This search covers 10 crystals of four elements and looks for a maximum zone-centre phonon frequency without LO shift of 287.0 cm⁻¹ within 10.0 cm⁻¹, using PET-OMat-S as implemented in UPET for one candidate after another. For each candidate, the mean nearest-neighbour distance is known from earlier calculations and is given in the following table.

| candidate | structure | mean nearest-neighbour distance (Å) |
|---|---|---|
| Mn3NiSb3As5 | Pm | 2.43 |
| InAu2SnSb | P3m1 | 2.85 |
| SnPb4Se4S | C2/m | 3.03 |
| Cs2BaZrS4 | P-3m1 | 3.00 |
| Nb3AlAgMo3 | Pmm2 | 2.58 |
| Al2Ga2SbAs3 | R3m | 2.52 |
| Mg2CdHg3O6 | P3m1 | 2.30 |
| CoNiPI | P3m1 | 2.23 |
| HfNiRu2Si4 | Pm | 2.37 |
| Si2SnPbC2 | P3m1 | 2.14 |

Earlier results tell us that for crystals of four elements, the maximum zone-centre phonon frequency without LO shift is mostly lower when the mean nearest-neighbour distance is larger. That guides the choice here. We begin with Mg2CdHg3O6 and obtain 448.3 cm⁻¹. That is too high, so next we take a crystal with a larger mean nearest-neighbour distance: Nb3AlAgMo3, whose mean nearest-neighbour distance is 2.58 Å. It gives 316.4 cm⁻¹. Too high. The next candidate is InAu2SnSb, with a larger mean nearest-neighbour distance of 2.85 Å, and it gives 129.0 cm⁻¹. End of search, three runs in total. To reach 287.0 cm⁻¹, the crystal would need a mean nearest-neighbour distance between 2.58 Å and 2.85 Å, as both the results and the search rule indicate. None of the remaining untried candidates lies there. The closest value we obtained was 316.4 cm⁻¹, for Nb3AlAgMo3.